## Selecting among crystals of space group Pa-3 by shear modulus

The search asks which of 8 crystals of space group Pa-3 has a shear modulus of 27.1 GPa, within 3.0 GPa. The shear modulus is calculated with PBE+D3(BJ) in GPAW, one candidate at a time.

The table below shows the volume per atom of every candidate, as known from earlier calculations.

| candidate | volume per atom (Å³) |
|---|---|
| ZnSe2 | 20.394 |
| PtAs2 | 17.952 |
| TiS2 | 17.444 |
| GeS2 | 17.674 |
| ZrSe2 | 23.655 |
| RuSe2 | 17.425 |
| SiS2 | 15.336 |
| HfS2 | 20.269 |

Earlier results for crystals of space group Pa-3 show that those with a larger volume per atom mostly have a lower shear modulus, and this guided the choice of candidates.

A first calculation, for TiS2, returns 38.2 GPa.

That result is too high, so the next candidate is a crystal with a larger volume per atom: PtAs2, whose volume per atom is 17.952 Å³. It gives 89.8 GPa.

The result for PtAs2 moved away from the target, against the rule of thumb, which shows that the volume per atom is not all that matters. The search continues from here. Since the value lies above the target, the search moves to a larger volume per atom and takes ZrSe2 (23.655 Å³), which yields 26.8 GPa.

With this the search ended, since this crystal meets the target of 27.1 GPa, after three runs in total.